The question here is which of 9 crystals that contain arsenic has an effective hole mass of 0.354 mₑ, within 0.006 mₑ. The effective hole mass is calculated with r2SCAN in GPAW 26.7.0, one candidate at a time. The crystal structures had been relaxed beforehand with PBE.

Earlier calculations give the band gap for every candidate, as listed in the following table.

| candidate | band gap (eV) |
|---|---|
| Al2GaAs2P (I-4m2) | 1.7 |
| Al4Sb3As (P-4m2) | 1.3 |
| AlGa2As2P (P3m1) | 1.2 |
| Al8AsP7 (Pmm2) | 1.8 |
| Al2AsP (R3m) | 1.8 |
| Al2GaSb2As (P3m1) | 0.5 |
| Al4Sb2AsP (Pm) | 1.0 |
| Al3As2P (P3m1) | 1.8 |
| Al3Ga2As3P2 (Imm2) | 1.7 |

Earlier results help here. Among crystals that contain arsenic, those whose band gap is larger mostly have an effective hole mass that is larger, and this guides the choice.

For Al4Sb2AsP, the first candidate, the result is 0.333 mₑ. The result is too low. Following the rule of thumb, we pick AlGa2As2P, which has a larger band gap of 1.2 eV, and obtain 0.188 mₑ. With AlGa2As2P the result moved away from the target, so the band gap does not account for everything. Being below the target, this points to a larger band gap, so we try Al8AsP7 at 1.8 eV. It yields 0.354 mₑ. It matches the target of 0.354 mₑ, and the search stops with this crystal.